The biaxial strain in the (001) plane at which the band gap of MnC2O6 (P2_1/c) reaches 2.05 eV, within 0.01 eV, is determined from calculations with r2SCAN+D3(BJ) in VASP. The set of settings for which runs are possible is limited to -2.4, -1.2, 0, +1.2 and +2.4 %.

Starting at 0 %, the calculation yields 2.10 eV. This value is too high. Since a single run does not show in which direction the setting must be changed, a second calculation is performed at +2.4 %, which gives 2.15 eV.

A linear estimate from the last two runs places the target at about -2.4 %. The calculation is therefore performed at -2.4 %, the closest available setting, and yields 2.05 eV. This is within the tolerance of the target, 2.05 eV, and the search was ended after three runs.